Choice of strain along [0001] under uniaxial stress for a target transverse strain in Al3AsP2 (P3m1)

Task: find the strain along [0001] under uniaxial stress that brings the transverse strain of Al3AsP2 (P3m1) to -0.165 % (tolerance 0.030 %). Method: PBEsol, program: GPAW. Only the following settings are available for calculation: -1.5, -0.75, +0.75 and +1.5 %.

First run: +1.5 %, result -0.318 %. The current result is too low. It is known that a crystal that is stretched in one direction usually shrinks across it. The search therefore moves to +0.75 %, which yields -0.162 %. The result lies within the tolerance, and the search stops here, after two runs.